At which strain along [111] under uniaxial stress does the mean nearest-neighbour distance of SrSnO3 (cubic perovskite) reach 2.2278 Å, within 0.0005 Å? I ran PBE calculations in VASP 6.6.1 to find out. Calculations were possible at -2, -1, 0, +1 and +2 %, and at no other settings.

Starting at 0 % gives 2.2263 Å. Stretching a crystal usually moves its atoms apart. Given that the value is too low, +2 % is the sensible next setting, and it gives 2.2288 Å. A linear estimate gives about +1.2 %. The closest available setting is +1 %, with 2.2275 Å. Close enough to the target of 2.2278 Å. Done after three runs.